### Finding the pressure that gives NbInP2I2 (P2/m) a chosen density

The goal is to find the pressure that gives NbInP2I2 (P2/m) a density of 6.19 g/cm³, within 0.03 g/cm³. Calculations with PBE+D3(BJ) in VASP are used for this. We were limited to runs at 0, 1.5, 3 and 4.5 GPa.

The first run, at 0 GPa, gives 5.60 g/cm³. So far the result is too low. Since pressure raises the density, the next setting should be 1.5 GPa. The run with 1.5 GPa gives 5.83 g/cm³.

A straight line through the last two runs reaches the target at about 3.8 GPa. The nearest available setting is 4.5 GPa. It gives 6.18 g/cm³. The result matches 6.19 g/cm³ within the tolerance. So the search stops after three runs.